**Searching films with (100) faces that contain silicon for a wanted work function**

Using VASP 6.6.1 with PBEsol, we calculate the work function of 11 films with (100) faces that contain silicon one at a time until one comes within 0.1 eV of 3.4 eV.

Earlier calculations give the mean nearest-neighbour distance of each candidate, as listed below.

<table>
<tr><th>candidate</th><th>crystal structure</th><th>film</th><th>mean nearest-neighbour distance (Å)</th></tr>
<tr><td>Ti2Al3WSi3(100)</td><td>–</td><td>8 Å, Al at the surface</td><td>2.614</td></tr>
<tr><td>Pt2W5Si5Ge3(100)</td><td>–</td><td>8 Å, Pt at the surface</td><td>2.582</td></tr>
<tr><td>NiPtSi2(100)</td><td>Pmn2_1</td><td>10.5 Å</td><td>2.309</td></tr>
<tr><td>Co2NiSi6(100)</td><td>Immm</td><td>5.6 Å</td><td>2.286</td></tr>
<tr><td>Pt2Si(100)</td><td>I4/mmm</td><td>11.8 Å</td><td>2.437</td></tr>
<tr><td>TiNbSi2(100)</td><td>–</td><td>7 Å, Nb at the surface</td><td>2.612</td></tr>
<tr><td>WMoSi4(100)</td><td>Cmmm</td><td>4.5 Å</td><td>2.518</td></tr>
<tr><td>BaSi(100)</td><td>Cmcm</td><td>5.0 Å</td><td>2.766</td></tr>
<tr><td>NiSi(100)</td><td>Pmmn</td><td>5.9 Å</td><td>2.293</td></tr>
<tr><td>PdPtSi2(100)</td><td>Pmn2_1</td><td>10.6 Å</td><td>2.388</td></tr>
<tr><td>CoNi2PtSi8(100)</td><td>–</td><td>8 Å, Pt at the surface</td><td>2.306</td></tr>
</table>

Earlier results for films with (100) faces that contain silicon show that those with a larger mean nearest-neighbour distance mostly have a smaller work function, which helps guide the choice here.

The search opens with NiPtSi2(100), and its work function is 5.0 eV. With the result above the target, we try Pt2W5Si5Ge3(100), whose mean nearest-neighbour distance of 2.582 Å is larger. Its result is 4.9 eV. Too high, so a larger mean nearest-neighbour distance is called for. The next choice is BaSi(100), at 2.766 Å, and it yields 2.3 eV. The last result is too low, which points to a crystal with a smaller mean nearest-neighbour distance. For TiNbSi2(100), with 2.612 Å, we get 3.9 eV. A straight line through the last two results puts the target at a mean nearest-neighbour distance of about 2.660 Å. Of the remaining candidates, Ti2Al3WSi3(100) (2.614 Å) comes closest, and it gives 3.4 eV. So this crystal is the one sought, found in five runs.